Volume per atom of K2Zn2CO (P-6m2) as a function of biaxial strain in the (0001) plane

We want the biaxial strain in the (0001) plane at which K2Zn2CO (P-6m2) has a volume per atom of 19.04 Å³, with a tolerance of 0.03 Å³. Each run is a PBE calculation in SIESTA. For this question, the set of allowed settings is fixed: -1, 0, +1 and +2 %.

We start at 0 %. The result is 18.79 Å³. At this point the result is too low. It is known that stretching a crystal usually gives it more volume. Applying this, the next setting is +1 %, and the run gives 19.02 Å³. This is within the tolerance, so the search ends.